# Finding the strain along [0001] under uniaxial stress that gives BaTiO3 (R3m) a chosen minimum direct gap

For BaTiO3 (R3m), we search for the strain along [0001] under uniaxial stress that brings the minimum direct gap to 3.144 eV, accepting any result within 0.020 eV. All runs use PBE in VASP 6.6.1. Runs are available at -2, -1, 0, +1 and +2 % and at no other settings.

The search opens with a run at +2 %, which gives 3.219 eV.

With the first run at a limit of the range and its value too high, the remaining choices all lie on one side. The run at 0 % yields 3.043 eV.

From the last two results, a linear estimate places the target at roughly +1.1 %. The run at +1 %, the nearest available setting, yields 3.133 eV.

This is within the tolerance, so the search is complete.